**Adjusting the thickness of a film with (110) faces until LiCl (rock salt) has the wanted electron affinity**

At what thickness of a film with (110) faces does LiCl (rock salt) reach an electron affinity of 1.588 eV, to within 0.010 eV? I run PBE calculations in GPAW to answer that. Keep in mind that the setup allows 3.6, 7.2, 10.7 and 14.3 Å and nothing else.

The first result, at 10.7 Å, is 1.630 eV. Too high so far, and one point does not show which way to move. A second run at 7.2 Å gives 1.711 eV. That moves away from the target, so I turn around and run 14.3 Å. It gives 1.594 eV. This meets the target 1.588 eV within the tolerance, so no further runs are needed.